Using PBE in Elk, we calculated the minimum direct gap of one candidate at a time, looking among 10 crystals that contain silicon for a value of 0.51 eV within 0.10 eV. For every candidate, the mean atomic mass had been known beforehand. The table below gave it.

| candidate | structure | mean atomic mass (u) |
|---|---|---|
| MgSiN2 | P3m1 | 20.1 |
| HfSiO4 | Cmmm | 45.1 |
| Si7Sn | P-43m | 39.4 |
| Si3GeO8 | P2/m | 23.7 |
| MgSiN2 | I-42d | 20.1 |
| OsSi | P2_13 | 109.2 |
| SiO2 | P4_2/mnm | 20.0 |
| Si3Ge | R3m | 39.2 |
| SiGe | P-6m2 | 50.4 |
| SiC | wurtzite | 20.0 |

The choice was guided by earlier results for crystals that contain silicon: among them, a higher mean atomic mass mostly came with a smaller minimum direct gap.

Starting with SiO2, we found a minimum direct gap of 5.02 eV. Since the last result was too high, a candidate with a higher mean atomic mass was taken. For SiGe (50.4 u), 0.44 eV was obtained. The value was close enough to 0.51 eV, and the search stopped with this crystal.